Which of these 9 crystals that contain zinc reaches a formation energy of -0.37 eV/atom? A miss of up to 0.05 eV/atom is allowed. We compute the formation energy of one candidate after another, using r2SCAN in GPAW 26.7.0. The mean atomic mass is already known for every candidate. It is listed below.

```
candidate            mean atomic mass (u)
BaZnGeSb2 (P-6m2)                     104
ZnCdHg3Te4Se (Cm)                     137
Mg2Zn3CdTe2Se4 (Cm)                    77
ZnCd3TeSe3 (Amm2)                      96
ZnCdHgS3 (P3m1)                        79
Mg2ZnCdSe4 (C2/m)                      68
ZnAg2SiO4 (Pc)                         47
MgZnO2 (Pm)                            30
MgZn2HgS4 (P3m1)                       60
```

In crystals that contain zinc, mean atomic mass and formation energy mostly move together. Those with a higher mean atomic mass tend to have a higher formation energy. We choose with this in mind.

1. Our first choice is ZnCdHgS3. The calculation gives -0.66 eV/atom.
2. The value falls short. We choose ZnCd3TeSe3 next, since its mean atomic mass, 96 u, is higher. It gives -0.71 eV/atom.
3. The result for ZnCd3TeSe3 moved away from the target, against the rule of thumb. So the mean atomic mass is not all that counts. We carry on. A higher mean atomic mass should bring the value up. So we try BaZnGeSb2, at 104 u. The result is -0.36 eV/atom.

That is the crystal we wanted. It took three runs.